**The biaxial strain in the (010) plane at which Zr3TiN2 (Pm) attains a prescribed volume per atom**

We determine the biaxial strain in the (010) plane for which the volume per atom of Zr3TiN2 (Pm) comes to 14.636 Å³, within 0.050 Å³, by a sequence of calculations with PET-MAD-S 1.6 in UPET. At settings other than -2.4, -1.2, 0, +1.2 and +2.4 %, no runs could be done.

At 0 %, the first calculation yields 15.128 Å³. The current result is too high, and stretching a crystal usually gives it more volume. This fixes the side on which the next setting is chosen. At −1.2 % the calculation gives 14.873 Å³.

A linear estimate from the last two results places the target near −2.3 %. The run is made at −2.4 %, the closest available setting, and yields 14.633 Å³. This result is close enough to the target of 14.636 Å³, so the search stops here, after three runs in total.

The following table records each run in the sequence in which it was made.

| strain (%) | volume per atom (Å³) |
|---|---|
| 0 | 15.128 |
| −1.2 | 14.873 |
| −2.4 | 14.633 |